**Screening crystals that contain aluminium for a chosen minimum direct gap**

Task: find which of 11 crystals that contain aluminium had a minimum direct gap of 0.995 eV, within 0.090 eV. The minimum direct gap was calculated with PBEsol in Quantum ESPRESSO, one candidate at a time. Geometry: relaxed with PBE prior to the calculations recorded here. The table gives the known mean atomic mass of every candidate.

| candidate | structure | mean atomic mass (u) |
|---|---|---|
| AlInO3 | R-3c | 38.0 |
| AlBAs2 | R3m | 46.9 |
| Al2InN3 | Cm | 35.1 |
| YAl2BN4 | P3m1 | 26.2 |
| Al3GaIn2N6 | P31m | 38.7 |
| YAl3N4 | Cm | 28.2 |
| ScAl2BN4 | P3m1 | 20.7 |
| ScAlN2 | P3m1 | 25.0 |
| Al3BiO6 | R3 | 38.6 |
| NaAlO2 | R-3m | 20.5 |
| Al2CS | R3m | 24.5 |

Earlier results for crystals that contain aluminium showed that those with a higher mean atomic mass mostly had a smaller minimum direct gap. This guided the choice of candidates. First candidate: Al3BiO6. Its minimum direct gap came out as 2.729 eV. Above target, so the search went to AlBAs2, whose mean atomic mass of 46.9 u is higher. Result: 0.437 eV. The last result was below the target. Next was Al3GaIn2N6, chosen for its lower mean atomic mass of 38.7 u, and it gave 1.352 eV. Stopped the search after three runs. The results and the search rule placed the mean atomic mass of the wanted crystal between 38.7 u and 46.9 u. No remaining candidate had a mean atomic mass in that range. The closest was Al3GaIn2N6, with 1.352 eV.